This entry searches 10 sheets that contain tellurium for an interlayer binding energy of 0.28 J/m², allowing a deviation of 0.02 J/m². Each candidate is calculated separately with LDA in SIESTA 5.4.2. The layer spacing of each candidate, known from earlier calculations, is listed in the table below.

| candidate | form | layer spacing (Å) |
|---|---|---|
| ScBiTeSe2 | parallel, Te over Se | 10.37 |
| WTeS | turned 180°, S over W | 6.44 |
| InTe | parallel, Te over a hollow | 8.58 |
| MoTeS | turned 180°, Te over Mo | 6.42 |
| CoTe2 | parallel, Te over a deeper Te | 5.48 |
| SnBiSbTe4 | turned 180°, Te over Te | 14.90 |
| Ga2TeSe | parallel, Te over Se | 8.81 |
| ScSbTe3 | turned 180°, Te over a deeper Te | 10.10 |
| Cr2TeSe2 | parallel, Te over a deeper Se | 8.85 |
| PtTe | parallel, Te over Pt | 6.97 |

Among sheets that contain tellurium, a larger layer spacing has generally gone together with a lower interlayer binding energy in earlier results, and the search makes use of this. Starting with SnBiSbTe4, one obtains an interlayer binding energy of 0.13 J/m². Being too low, this result points to a crystal with a smaller layer spacing. The choice falls on ScBiTeSe2 (10.37 Å), which yields 0.16 J/m². The value lies below the target. The search therefore turns to Cr2TeSe2, whose layer spacing of 8.85 Å is smaller, and obtains 0.39 J/m². A straight line through the last two results places the target at a layer spacing of about 9.58 Å. Of the remaining candidates, ScSbTe3 comes nearest (10.10 Å), and it gives 0.27 J/m². Since this result is within the tolerance, the crystal in question is the one looked for.